### TaS2 (R3m): the density as a function of the biaxial strain in the (0001) plane

This search looks for the biaxial strain in the (0001) plane at which the density of TaS2 (R3m) equals 7.2 g/cm³, with a tolerance of 0.1 g/cm³. The calculations are done with r2SCAN+rVV10 in VASP 6.6.1. Calculations are available only at -2, -1, 0, +1 and +2 %.

The search begins at 0 %, which gives 6.9 g/cm³. It is established that stretching a crystal usually lowers its density. With the value so far too low, the search continues at −1 %. The result is 7.0 g/cm³.

A linear estimate from the last two results puts the target near −3.0 %. The closest setting available, −2 %, gives 7.2 g/cm³. This is within the tolerance, and the search ends.